Which of 11 crystals of four elements has an effective electron mass of 0.915 mₑ, within 0.040 mₑ? We calculate the effective electron mass of one candidate at a time with PBE in CP2K 2026.2. The following table collects the minimum direct gap of each candidate, as known from earlier calculations.

| candidate | structure | minimum direct gap (eV) |
|---|---|---|
| ScNb2AlO8 | Cm | 3.598 |
| La4ZnHgSe8 | I-4 | 1.496 |
| LiTa2AgO6 | R3 | 2.413 |
| Ca2NbBiO6 | I4/m | 2.168 |
| LuNb2AlO8 | Cm | 3.333 |
| Al2Ga3As3P2 | Imm2 | 1.174 |
| YTaPb2O6 | Pmm2 | 2.533 |
| Na2TaNbO6 | Amm2 | 2.525 |
| LiZr2SbO6 | P4/mmm | 1.997 |
| TiSi2SnO8 | Immm | 1.768 |
| LaLuV2O8 | I-4m2 | 2.893 |

Earlier data on crystals of four elements suggest that the minimum direct gap and the effective electron mass rise together: a larger minimum direct gap mostly comes with a larger effective electron mass. The choice of candidates follows this.

The search starts with La4ZnHgSe8. Its effective electron mass is 0.346 mₑ. To raise the value, we try LiTa2AgO6, with a minimum direct gap of 2.413 eV, which is larger. It returns 0.930 mₑ. This crystal fits the target, and the search finishes after two runs.